Our goal is a crystal with an ionisation energy of 4.92 eV, within 0.02 eV, among 15 films that contain mercury. With PBEsol in Quantum ESPRESSO 7.5, we calculate one candidate at a time until we find one. From earlier calculations we know the mean nearest-neighbour distance of each candidate, and these values are collected in the table that follows.

\begin{tabular}{lrrr}
\hline
candidate & crystal structure & film & mean nearest-neighbour distance (Å) \\
\hline
CdHgSeS(11-20) & R3m & 6.4 Å & 2.52 \\
HgS(10-10) & wurtzite & 14.4 Å & 2.50 \\
Hg2SeS(110) & Pmc2\_1 & 3.7 Å & 2.50 \\
ZnCdHgTe3(100) & Imm2 & 6.7 Å & 2.70 \\
Hg2TeSe(110) & Pmc2\_1 & 7.7 Å & 2.64 \\
HgCdSe2(11-20) & P3m1 & 8.7 Å & 2.59 \\
CdHgTeSe(11-20) & P3m1 & 6.7 Å & 2.65 \\
CdHg4Te5(100) & I-4m2 & 6.9 Å & 2.78 \\
ZnBeHgTe3(010) & Cm & 8.5 Å & 2.50 \\
Cd2Hg3Te3Se2(100) & Imm2 & 9.0 Å & 2.68 \\
Hg5SeS4(100) & I-4m2 & 8.4 Å & 2.49 \\
Cd3HgTe3Se(11-20) & R3m & 9.1 Å & 2.71 \\
ZnHgSe2(11-20) & P3m1 & 8.3 Å & 2.45 \\
Cd2Hg2Te3Se(11-20) & P3m1 & 6.8 Å & 2.71 \\
Hg5Te4Se(010) & Cm & 4.6 Å & 2.69 \\
\hline
\end{tabular}

Earlier results for films that contain mercury show that those with a larger mean nearest-neighbour distance mostly have a lower ionisation energy, and we use this to guide the choice of candidates.

As a first candidate we take ZnBeHgTe3(010), which gives 5.15 eV. Since we are above the target, the next candidate should have a larger mean nearest-neighbour distance. We choose HgCdSe2(11-20), whose mean nearest-neighbour distance is 2.59 Å, and get 5.61 eV. The result for HgCdSe2(11-20) moved away from the target, against the rule of thumb, so the mean nearest-neighbour distance is not all that counts. We continue the search. Since we are above the target, the next candidate should have a larger mean nearest-neighbour distance. We choose CdHg4Te5(100), whose mean nearest-neighbour distance is 2.78 Å, and get 4.91 eV. With this result the search is over, because this crystal is the one being sought.